For VInSe4 (Pmn2_1), the mean nearest-neighbour distance should reach 2.510 Å, give or take 0.001 Å. The setting varied is the biaxial strain in the (001) plane, and each run uses PBE+D3(BJ) in GPAW 26.7.0. Runs are available only at the following settings: -1.6, -0.8, 0, +0.8 and +1.6 %.

A first run at +1.6 % yields 2.520 Å.

At this point the value is too high. We know that stretching a crystal usually moves its atoms apart. Following that, the next choice is +0.8 %, and the result is 2.517 Å.

The last two runs, joined by a straight line, give an estimate of about −1.07 %. The next run therefore goes to −0.8 %, the nearest available setting, giving 2.510 Å.

That falls within the tolerance, which completes the search in three runs.